Screening crystals that contain indium by effective electron mass

Task: among 12 crystals that contain indium, find one with an effective electron mass of 0.32 mₑ, within 0.01 mₑ. I compute one candidate at a time, using LDA in Quantum ESPRESSO.

Each candidate's minimum direct gap, taken from earlier calculations, is shown below.

| candidate | minimum direct gap (eV) |
|---|---|
| Y2AlGa2InN6 (P1) | 2.41 |
| NaInS2 (R-3m) | 1.91 |
| Ga2InP3 (I-4m2) | 1.16 |
| AlIn3B2N6 (P31m) | 0.92 |
| NaInSe2 (R-3m) | 1.18 |
| Y2ScInN4 (R-3m) | 1.37 |
| AlGaInN3 (P2_1) | 1.83 |
| NaInO2 (R-3m) | 2.25 |
| AlGaIn6N8 (P3m1) | 0.41 |
| YScIn2N4 (P2/m) | 2.17 |
| AlInAsP (P3m1) | 0.80 |
| In2CdS4 (I-4) | 1.31 |

Among crystals that contain indium, a larger minimum direct gap has mostly gone with a larger effective electron mass in earlier results. This guides my choice.

NaInS2 comes first. It gives 0.39 mₑ.

The result is above the target, so the next pick has a smaller minimum direct gap. That is Y2ScInN4, with 1.37 eV, and it gives 0.39 mₑ.

That is above the target. Next is AlIn3B2N6, with a smaller minimum direct gap of 0.92 eV. Result: 0.19 mₑ.

A straight line through the last two results puts the target at a minimum direct gap of about 1.21 eV. Of those left, NaInSe2 comes nearest, at 1.18 eV. It gives 0.32 mₑ.

This is the crystal I was looking for.